## A target elastic constant C11 sought across crystals of space group P3m1

Out of 11 crystals of space group P3m1, the search looks for one with an elastic constant C11 of 131.54 GPa ± 5.00 GPa. Each candidate is calculated in turn with rev-vdW-DF2 in VASP 6.6.1.

For reference, the mean nearest-neighbour distances of the candidates, taken from earlier calculations, are as follows.

<table>
<tr><th>candidate</th><th>mean nearest-neighbour distance (Å)</th></tr>
<tr><td>NbPtSe2S2</td><td>2.4899</td></tr>
<tr><td>CdIBr</td><td>2.8920</td></tr>
<tr><td>HfSeS</td><td>2.5860</td></tr>
<tr><td>HgGeSe</td><td>2.7806</td></tr>
<tr><td>AlSnPS</td><td>2.4463</td></tr>
<tr><td>MoSeS</td><td>2.4680</td></tr>
<tr><td>CdPb2I6</td><td>3.1728</td></tr>
<tr><td>ZrSeS</td><td>2.6082</td></tr>
<tr><td>Hf2Se3S</td><td>2.6300</td></tr>
<tr><td>SnIBr</td><td>3.0799</td></tr>
<tr><td>TiSeS</td><td>2.4611</td></tr>
</table>

The search draws on a tendency seen in earlier results for crystals of space group P3m1, where those with a larger mean nearest-neighbour distance mostly have a lower elastic constant C11.

1. The first candidate is ZrSeS, with an elastic constant C11 of 120.84 GPa.
2. This result is too low. A crystal with a smaller mean nearest-neighbour distance is therefore next. This is NbPtSe2S2, with a mean nearest-neighbour distance of 2.4899 Å. It gives 144.06 GPa.
3. A straight line through the last two results puts the target at a mean nearest-neighbour distance of about 2.5537 Å. Of the remaining candidates, HfSeS comes nearest (2.5860 Å) and gives 130.35 GPa.

This crystal is the one that was sought, and the search ends here.